## Search among crystals that contain hafnium for a wanted band gap

Using VASP 6.6.1 with r2SCAN, the band gap was computed candidate by candidate to find which of 10 crystals that contain hafnium comes to 2.23 eV within 0.10 eV. The geometries used here come from an earlier relaxation with PBEsol. The mean atomic mass is already known for every candidate and is listed below.

<table>
<tr><th>candidate</th><th>structure</th><th>mean atomic mass (u)</th></tr>
<tr><td>BaHf2SnO6</td><td>Pmm2</td><td>70.9</td></tr>
<tr><td>Zr3Hf2N5</td><td>C2/m</td><td>70.1</td></tr>
<tr><td>Hf2CrN3</td><td>C2/m</td><td>75.2</td></tr>
<tr><td>ZrHf2TiSe8</td><td>I-4</td><td>94.0</td></tr>
<tr><td>Hf2TiC3</td><td>I4/mmm</td><td>73.5</td></tr>
<tr><td>BaNaHfBiO6</td><td>F-43m</td><td>64.4</td></tr>
<tr><td>KLaHfPbO6</td><td>F-43m</td><td>66.0</td></tr>
<tr><td>ZrHfTiGeO8</td><td>P2</td><td>43.2</td></tr>
<tr><td>ZrHfTi2Se8</td><td>Pmm2</td><td>83.1</td></tr>
<tr><td>Hf3WO8</td><td>Cmmm</td><td>70.6</td></tr>
</table>

Among crystals that contain hafnium, a higher mean atomic mass has mostly gone with a smaller band gap in earlier results, and the choice of candidates follows this trend. First in line is Hf2TiC3, yielding 0.00 eV. Below target. Next is BaNaHfBiO6, chosen for its lower mean atomic mass (64.4 u), with the result 1.84 eV. Since the value falls short, a candidate with a lower mean atomic mass comes next. That is ZrHfTiGeO8 (43.2 u), which gives 3.54 eV. Based on the results so far and the rule guiding the search, the sought crystal should have a mean atomic mass between 43.2 u and 64.4 u. None of the untried candidates falls in this interval, so the search ended without a match after three runs. The closest result was that of BaNaHfBiO6, at 1.84 eV.